Finding a specified minimum direct gap among crystals that contain aluminium

We look for a crystal among 10 crystals that contain aluminium whose minimum direct gap is 2.2 eV, to within 0.1 eV. Each candidate is calculated separately with PBE, using CP2K. The crystal structures had been relaxed with PBEsol before these calculations.

Each candidate is listed below with its mean atomic mass, which is known in advance.

| candidate | structure | mean atomic mass (u) |
|---|---|---|
| SrZrAl2O6 | P4/mmm | 32.9 |
| AlAuS3 | Cc | 64.0 |
| GaAlSb2 | P3m1 | 85.1 |
| CaZrAl2O6 | P4/mmm | 28.1 |
| Al2In3N5 | Imm2 | 46.8 |
| Al2O3 | R3m | 20.4 |
| LaAl2BiO6 | I-42m | 49.8 |
| Y2ScAlN4 | R-3m | 38.2 |
| LaAlO3 | P3m1 | 42.8 |
| YAl2N3 | Cmc2_1 | 30.8 |

Earlier results for crystals that contain aluminium show that those with a higher mean atomic mass mostly have a smaller minimum direct gap. This guides the choice of the next candidate.

The first candidate is LaAlO3. Its minimum direct gap comes out as 2.6 eV. The result is above the target. We therefore choose a candidate with a higher mean atomic mass, namely LaAl2BiO6 (49.8 u), and obtain 2.5 eV. A straight line through the two latest points gives a mean atomic mass of about 70.8 u. The nearest candidate left is AlAuS3 (64.0 u), which gives 0.6 eV. The search ran for three runs and did not find the wanted crystal. Both the rule that steered it and the results so far call for a mean atomic mass between 49.8 u and 64.0 u. The list of untried candidates contains no crystal with a mean atomic mass in that range. The closest result was that of LaAl2BiO6, 2.5 eV.